## Finding a crystal with a chosen minimum direct gap among crystals with the cubic perovskite structure

The question: which of 13 crystals with the cubic perovskite structure has a minimum direct gap of 6.699 eV, within 0.200 eV? The minimum direct gap is calculated with MS2 in GPAW 26.7.0, one candidate at a time. We already know the mean atomic mass of every candidate. It is listed below:

```
candidate  mean atomic mass (u)
TlPbI3                    158.5
KCaF3                      27.2
HfPbO3                     86.7
SrTiO3                     36.7
PbZrO3                     69.3
CaHfO3                     53.3
SrGeO3                     41.6
KMgF3                      24.1
SrSnO3                     50.9
HfSnO3                     69.0
PbTiO3                     60.6
SrSiO3                     32.7
SrHfO3                     62.8
```

Earlier results on crystals with the cubic perovskite structure help here. Where the mean atomic mass is higher, the minimum direct gap is mostly smaller. The next candidate is chosen on this basis. We calculate SrHfO3 first. Its minimum direct gap is 4.323 eV. The result is too low. KMgF3 has a lower mean atomic mass, namely 24.1 u. It comes out at 8.077 eV. The linear estimate from the last two results is a mean atomic mass of about 38.3 u. Among the remaining candidates, SrTiO3 is nearest, with 36.7 u. The result is 2.637 eV. Linear estimate from the last two results: mean atomic mass about 27.3 u. Closest remaining candidate KCaF3 (27.2 u) gives 6.838 eV. This crystal is the one sought. The search took four runs.